# Search among crystals of 5 elements for a target minimum optical phonon frequency

The question was which of 8 crystals of 5 elements had a minimum optical phonon frequency of 130.78 cm⁻¹, within 3.00 cm⁻¹. It was answered by PET-OMat-S calculations in UPET 0.3.1, one candidate after another. The bulk modulus of each candidate was known from earlier calculations and is listed below.

| candidate | structure | bulk modulus (GPa) |
|---|---|---|
| Ni2PdPtSi2Ge2 | Pm | 143 |
| Co2PbAs2H2O10 | C2/m | 75 |
| CuAgHgGeS4 | Ama2 | 53 |
| Ba4Y2ScAlSe10 | Cm | 29 |
| Ni2PdRuSi2Ge2 | Pm | 152 |
| Nb2V2Si4As3P | I4mm | 155 |
| Mg3Zn3TeSe3S2 | P31m | 50 |
| Al3BSbAs2P | Amm2 | 74 |

Earlier results for crystals of 5 elements showed that those with a higher bulk modulus mostly had a higher minimum optical phonon frequency. This guided the choice of candidates.

The search began with Mg3Zn3TeSe3S2, whose minimum optical phonon frequency came out as 53.22 cm⁻¹. The result was below the target, and the next candidate was chosen with a higher bulk modulus. This was Ni2PdRuSi2Ge2 (152 GPa), which gave 106.09 cm⁻¹. Since the value was too low, Nb2V2Si4As3P was calculated next, as its bulk modulus of 155 GPa was higher. The result was 131.88 cm⁻¹. The search ended here, since this crystal was the one being looked for.